I want to find the strain along [1-100] under uniaxial stress at which CdSe (wurtzite) has a uniaxial stress of 0.57 GPa, to within 0.10 GPa. The runs use HSE06 in the unnamed code. For reference, the settings that can be run are -2.4, -1.2, +1.2 and +2.4 %. Values in between cannot be computed directly.

First run: at −2.4 %, the value is −1.05 GPa. So far the result is too low. It is known that more stretching needs more tensile stress. That points to −1.2 % as the next setting, and it gives −0.54 GPa.

The straight line through the two latest points crosses the target at roughly +1.4 %. At +1.2 %, the nearest setting, the value is 0.56 GPa. The result is within the tolerance, so no further runs are needed. The search took three runs in total.